Here we search 10 crystals that contain nitrogen for one with a transverse speed of sound of 2.74 km/s, with a tolerance of 0.10 km/s. Each step is a PET-MAD-S 1.6 calculation in UPET for a single candidate.

We already have the mean atomic mass for all the candidates, as listed here.

```
candidate       structure  mean atomic mass (u)
Ta3Nb3C2N              P3                 95.51
Zr4Hf4C3N5             Cm                 74.06
Ga6As5N              P31m                 67.25
Sc3ZrN4             Pm-3m                 35.27
TaNb3VN5              R3m                 58.06
YSc2In2N5            Imm2                 47.85
Hf3Si3N8               Pm                 52.27
ScTiN2               R-3m                 30.21
Al4Ga2In2As5N3         Pm                 55.85
Ti4AlInN2           P-6m2                 45.16
```

Earlier results tell us something helpful about crystals that contain nitrogen: those with a higher mean atomic mass mostly have a lower transverse speed of sound. We let this guide the search. First up is Hf3Si3N8, for which we obtain 2.24 km/s. Too low. The next candidate should have a lower mean atomic mass, so we take Ti4AlInN2, at 45.16 u, and get 4.39 km/s. From a linear estimate through the last two points, the target lay near a mean atomic mass of 50.62 u. The nearest candidate left was YSc2In2N5, with 47.85 u. Its result was 4.25 km/s. The search is now finished, and it has not found the crystal we were after. From the rule behind the search and the values computed so far, the mean atomic mass should fall between 47.85 u and 52.27 u. Checking the remaining candidates shows that none of them is in this range. The nearest result came from Hf3Si3N8, at 2.24 km/s.